### Maximum zone-centre phonon frequency without LO shift of ZnH2O2 (single layer) as a function of biaxial strain in its plane

PBEsol calculations in VASP locate the biaxial strain in its plane that gives ZnH2O2 (single layer) a maximum zone-centre phonon frequency without LO shift of 3777.18 cm⁻¹, within 0.40 cm⁻¹. We can run calculations only at 0, +0.5, +1 and +2 %.

Starting at 0 %, the result is 3778.48 cm⁻¹. The search opens at the extreme end of the range, and the result there is too high. That leaves settings on one side only. We run +1 % next and obtain 3773.99 cm⁻¹. A straight line through the last two runs reaches the target at about +0.29 %. The nearest available setting is +0.5 %, which gives 3776.24 cm⁻¹. The available settings do not include one that hits the target. Settings 0 % and +0.5 % are adjacent and their results enclose 3777.18 cm⁻¹, but both miss the tolerance. Setting +0.5 % gives the closer value, 3776.24 cm⁻¹. A straight line through the two results crosses the target at about +0.29 %.

For reference, the table lists each run described above in order of execution.

```
strain (%)  max. phonon at Γ, no LO shift (cm⁻¹)
0                                        3778.48
1                                        3773.99
0.5                                      3776.24
```